# Ru (hcp): finding the biaxial strain in the (0001) plane that gives a chosen Fermi velocity

At what biaxial strain in the (0001) plane does the Fermi velocity of Ru (hcp) reach 7.063 ×10⁵ m/s, within 0.010 ×10⁵ m/s? Calculations with PBEsol in VASP 6.6.1 answer this question. Only the settings -1, -0.5, 0, +0.5 and +1 % can be computed.

The first run, at 0 %, gives 7.001 ×10⁵ m/s. The first result is too low. A second run at -1 % is needed to see the trend, and it gives 7.109 ×10⁵ m/s. A straight line through the last two runs reaches the target at about -0.57 %. The nearest available setting is -0.5 %, and it gives 7.057 ×10⁵ m/s. This lies within the tolerance. The search ends here.

The table below lists all runs described above in the order in which they were made.

| strain (%) | mean Fermi velocity (×10⁵ m/s) |
|---|---|
| 0 | 7.001 |
| -1 | 7.109 |
| -0.5 | 7.057 |